# Crystals that contain silicon: locating a target maximum zone-centre phonon frequency without LO shift

Problem: find one of 13 crystals that contain silicon with a maximum zone-centre phonon frequency without LO shift of 791 cm⁻¹, allowing 20 cm⁻¹. Calculations use MACE-MPA-0 in MACE, one candidate at a time.

Values of volume per atom for the candidates, known from earlier calculations, are given in the table.

```json
[
  {"candidate": "ZrCoSi2Ge2 (C2)", "volume per atom (Å³)": 15.619},
  {"candidate": "LuTaSi2O8 (I-4m2)", "volume per atom (Å³)": 11.073},
  {"candidate": "Si4GeC5 (P3m1)", "volume per atom (Å³)": 10.911},
  {"candidate": "ZnSiO3 (R32)", "volume per atom (Å³)": 9.178},
  {"candidate": "HfTa2Si6 (C222)", "volume per atom (Å³)": 14.959},
  {"candidate": "Zn2SiGeP4 (Pc)", "volume per atom (Å³)": 20.146},
  {"candidate": "Zr2HfSi2GeN8 (Cm)", "volume per atom (Å³)": 12.001},
  {"candidate": "Ca6AuSiN2 (Fm-3m)", "volume per atom (Å³)": 22.536},
  {"candidate": "PtIr3Si3Ge (Pm)", "volume per atom (Å³)": 15.031},
  {"candidate": "Zr2TiTaSi8 (P2)", "volume per atom (Å³)": 15.273},
  {"candidate": "TiSiSn2O8 (C2/m)", "volume per atom (Å³)": 10.868},
  {"candidate": "MgZnSi2Sb4 (I-4)", "volume per atom (Å³)": 29.720},
  {"candidate": "CoPdSi2 (Pmc2_1)", "volume per atom (Å³)": 13.125}
]
```

The choice is guided by a trend seen in earlier results for crystals that contain silicon: a larger volume per atom mostly comes with a lower maximum zone-centre phonon frequency without LO shift.

Start with PtIr3Si3Ge. The result is 401 cm⁻¹. The result is below target, so a smaller volume per atom is called for. ZnSiO3 has 9.178 Å³ and comes out at 784 cm⁻¹. The search therefore ends with this crystal.